At which pressure does the lattice parameter c of Pb6TeSe2S3 (P4/mmm) reach 17.98 Å, within 0.01 Å? To answer this, calculations with PBEsol in Quantum ESPRESSO are run at several settings. The settings available for the runs are limited to 0, 0.5, 1 and 2 GPa.

Starting at 0 GPa, we obtain 18.19 Å. The result up to this point is too high. It is known that pressure usually shortens the lattice parameters, so the setting has to be shifted accordingly, and with 1 GPa the calculation gives 18.08 Å. A linear estimate from the last two runs places the target at roughly 1.91 GPa, so the next run is at the nearest available setting, 2 GPa. It gives 17.98 Å. This meets the target of 17.98 Å within the tolerance, and so the search is finished.